At which pressure does the minimum direct gap of SrZrSnPbO6 (P4/mmm) reach 2.54 eV, within 0.02 eV? This is answered by calculations with PBEsol in SIESTA. Only the settings 0, 2.5, 5 and 7.5 GPa can be computed.

Starting at 0 GPa, the calculation gives 2.13 eV. Since the first run sat at the end of the available range and fell short of the target, the remaining candidates all lie on one side. 5 GPa is taken next and yields 2.40 eV.

The last two results, joined by a straight line, meet the target at about 7.6 GPa. At 7.5 GPa, the available setting closest to this, the result is 2.53 eV. This is within the tolerance, so the search ends.